What share of Al replaced by Sb gives Al2Cu (I4/mcm) the lattice parameter a we want?

We want the share of Al replaced by Sb at which Al2Cu (I4/mcm) has a lattice parameter a of 6.0249 Å, to within 0.0080 Å, and we find it with r2SCAN calculations in the unnamed plane-wave code. The choice is limited to the settings that can actually be calculated, namely 0, 3.12, 6.25 and 25 %.

The first run, at 25 %, gives 6.1504 Å.

The opening run sat at one end of the range of settings, and its value was too high. With only one direction left to explore, we move to 6.25 %, which produces 6.0278 Å.

That is close enough, and the search ends.